Search among sulfur-doped crystals for a target substitution energy

It is to be determined which of 15 sulfur-doped crystals reaches a substitution energy of 1.862 eV, with a tolerance of 0.200 eV. The calculations are run one candidate at a time in MACE 0.3.16, with MACE-MPA-0.

Values of distance to the site's neighbours, known for each candidate from previous calculations, are summarised in the following table.

| candidate | crystal structure | defect | mean distance to neighbours (Å) |
|---|---|---|---|
| Hf6CN5 | P-3m1 | S-doped, cell of 36 atoms | 2.47 |
| La2SeO2 | P-3m1 | S-doped, cell of 30 atoms | 3.09 |
| YSc2N3 | Immm | S-doped, cell of 30 atoms | 2.51 |
| Si2N2O | Cmc2_1 | S-doped, cell of 30 atoms | 2.15 |
| BaAl2O4 | P6_322 | S-doped, cell of 42 atoms | 2.24 |
| BP | zinc blende | S-doped, cell of 54 atoms | 1.97 |
| B6PN5 | Cm | S-doped, cell of 36 atoms | 1.86 |
| GaB2N3 | Imm2 | S-doped, cell of 30 atoms | 1.91 |
| AlGa3PN3 | P3m1 | S-doped, cell of 32 atoms | 2.30 |
| ZnAl2O4 | spinel | S-doped, cell of 28 atoms | 2.23 |
| AlGa2N3 | P3m1 | S-doped, cell of 24 atoms | 2.26 |
| Sr2H3I | P-3m1 | S-doped, cell of 24 atoms | 3.69 |
| Mg3Br4F2 | I4/mmm | S-doped, cell of 36 atoms | 2.42 |
| Sc2GaIn2N5 | R3m | S-doped, cell of 40 atoms | 2.48 |
| GaInAs2 | R3m | S-doped, cell of 28 atoms | 2.59 |

For sulfur-doped crystals, earlier results indicate that the substitution energy is mostly lower when the distance to the site's neighbours is larger. This trend was applied when selecting candidates.

The first candidate is S-doped Mg3Br4F2, for which 1.584 eV is obtained. The value lies below the target, and a candidate with a smaller distance to the site's neighbours is taken: S-doped AlGa3PN3 (2.30 Å), which gives 1.264 eV. With S-doped AlGa3PN3, the result moved away from the target instead of toward it. The distance to the site's neighbours is evidently not all that counts, and further candidates are tried. Since the value is too low, a smaller distance to the site's neighbours is looked for. S-doped Si2N2O (2.15 Å) is chosen and gives 3.436 eV. Following a straight line through the last two results, a distance to the site's neighbours of about 2.26 Å should fit. S-doped AlGa2N3, with 2.26 Å, is the nearest remaining and gives 1.941 eV. Since the result lies within the tolerance of the target, the search among the crystals is ended here, after four runs.